We searched 14 crystals of four elements for one with a band gap of 1.85 eV, within 0.10 eV, calculating the band gap of each candidate in turn with HSE06@PBE in GPAW. All structures used here had first been relaxed with PBE.

For all candidates, the mean atomic mass was available in advance, as listed in the following table.

```
candidate             mean atomic mass (u)
Tl6SbAsO6 (Cm)                      108.50
Mg5Cd3Se3S5 (Cm)                     53.50
Al2InSbAs2 (Imm2)                    73.40
Li2ZrMoO6 (R3)                       29.70
Al6Ga2As7P (Cm)                      53.55
SiGe2SnO8 (Pmmm)                     35.00
NaLiTa2O6 (Amm2)                     48.78
AlGaInP3 (Cc)                        50.74
Cs2Pb2I3Cl3 (Pmmm)                  116.73
Ba2NbBiO6 (Amm2)                     67.25
Y2Si3P4O3 (P-42_1m)                  36.16
Pb4TeSe2S (Pm)                      143.30
Lu2Si3N4O3 (P-42_1m)                 44.85
HfZn2SiO6 (R3)                       43.33
```

Among crystals of four elements, earlier results indicated that the band gap was mostly smaller where the mean atomic mass was higher. The search was guided by this.

1. The first candidate was Y2Si3P4O3, whose band gap came out at 2.01 eV.
2. Since the value was too high, the next candidate had a higher mean atomic mass. This was HfZn2SiO6, with a mean atomic mass of 43.33 u, and it gave 5.09 eV.
3. With HfZn2SiO6, the result moved away from the target although the rule of thumb suggested otherwise, so the mean atomic mass was not the only factor at work. The search continued. With the result too high, we chose Pb4TeSe2S, whose mean atomic mass of 143.30 u was higher. Its calculation gave 1.45 eV.
4. That was too low, so a crystal with a lower mean atomic mass came next: Cs2Pb2I3Cl3, whose mean atomic mass was 116.73 u. It gave 1.90 eV.

With this result close enough to 1.85 eV, the search among the crystals was complete.